Among 9 crystals of space group P2_1/m, I looked for one with a band gap of 1.38 eV (within 0.06 eV), calculating candidates one by one with rVV10 in the unnamed code.

The table below gives the volume per atom of the candidates, taken from earlier calculations.

```json
[
  {"candidate": "HfS3", "volume per atom (Å³)": 21.0},
  {"candidate": "TiS3", "volume per atom (Å³)": 19.1},
  {"candidate": "WSnTeS3", "volume per atom (Å³)": 24.3},
  {"candidate": "ReWTeS3", "volume per atom (Å³)": 20.6},
  {"candidate": "ThSe3", "volume per atom (Å³)": 29.8},
  {"candidate": "ZrS3", "volume per atom (Å³)": 21.4},
  {"candidate": "MoO3", "volume per atom (Å³)": 12.9},
  {"candidate": "Ge2Te", "volume per atom (Å³)": 29.2},
  {"candidate": "Sn2Te", "volume per atom (Å³)": 37.9}
]
```

Among crystals of space group P2_1/m, a larger volume per atom has generally gone together with a smaller band gap in earlier results. The selection here is guided accordingly.

Starting with ReWTeS3, the result is 0.00 eV. The value is too low. Moving to a smaller volume per atom, the next candidate was MoO3, with 12.9 Å³, and it gave 1.87 eV. The value is too high. Moving to a larger volume per atom, the next candidate was TiS3, with 19.1 Å³, and it gave 0.32 eV. I have to report that the search did not turn up the crystal. From the data collected so far, and following the selection rule, its volume per atom ought to lie between 12.9 Å³ and 19.1 Å³. No candidate that has not yet been tried sits in that window. For reference, the closest result was 1.87 eV for MoO3.